## NbW3Te3Se5 (Cm): adjusting biaxial strain in the (100) plane to reach a given volume per atom

Using VASP 6.6.1 at the PBE+D3(BJ) level, we searched for the biaxial strain in the (100) plane giving NbW3Te3Se5 (Cm) a volume per atom of 22.3 Å³, within 0.1 Å³. Calculations can only be run at the following settings: 0, +1, +2 and +3 %.

A first calculation at +1 % yields 22.0 Å³.

So far the result is too low, and stretching a crystal usually gives it more volume. That points to +3 %, which gives 22.7 Å³.

From the last two runs, a linear estimate gives roughly +1.9 %. The run at +2 %, the closest available, yields 22.3 Å³.

That falls within the tolerance, which ends the search after three runs.